### Step by step: reaching a chosen band gap in Zn3P2 (P4_2/nmc) by changing the strain along [110] under uniaxial stress

Using PBE in VASP 6.6.1, we calculate the band gap of Zn3P2 (P4_2/nmc) at several settings of the strain along [110] under uniaxial stress, looking for the one that gives 0.28 eV within 0.01 eV. Runs are available at -3, -2, -1 and 0 % and at no other settings.

We start at 0 % and get 0.31 eV. The value from the first run, made at the end of the range, is too high. The remaining settings all lie on one side, so -2 % comes next. It yields 0.25 eV. The straight line through our last two points crosses the target near -1.0 %. Running at -1 %, the closest setting, gives 0.28 eV. We are now close enough to the target of 0.28 eV, and the search is complete after three runs.